The biaxial strain in the (110) plane is varied until the band gap of LiCl (rock salt), calculated with G0W0@PBE in ABINIT, lies within 0.020 eV of 8.871 eV. The crystal structures come from an earlier relaxation with PBEsol. The choice is limited to 0, +0.8, +1.6 and +2.4 %, since runs are possible only there.

The first result, at 0 %, is 9.185 eV.
At the first setting, which lies at one end of those available, the value is too high. It follows that the next candidate is +0.8 %. This run gives 9.078 eV.
By a straight line through the last two points the target lies at about +2.35 %. The run at +2.4 %, nearest to it, gives 8.884 eV.
That is close enough to 8.871 eV. The search needed three runs in all.

All runs described above are collected here in order.

| strain (%) | band gap (eV) |
|---|---|
| 0 | 9.185 |
| 0.8 | 9.078 |
| 2.4 | 8.884 |